## Finding the biaxial strain in the (100) plane that gives MoP2 (Cmc2_1) a chosen maximum zone-centre phonon frequency without LO shift

Our question is at what biaxial strain in the (100) plane the maximum zone-centre phonon frequency without LO shift of MoP2 (Cmc2_1) reaches 476 cm⁻¹, allowing a tolerance of 2 cm⁻¹. To answer it, we run calculations with PET-MAD-S 1.6 in UPET. Only -2, -1, 0, +1 and +2 % are available as settings for the runs, and any answer must be chosen from among them.

At −1 %, the starting point of the search, the result is 497 cm⁻¹.

This is too high, but from a single run we cannot yet tell which way to go, so we make a second run at +1 %. It gives 475 cm⁻¹. This is close enough to 476 cm⁻¹ to count as a match, so no further runs are needed. In total we made two runs.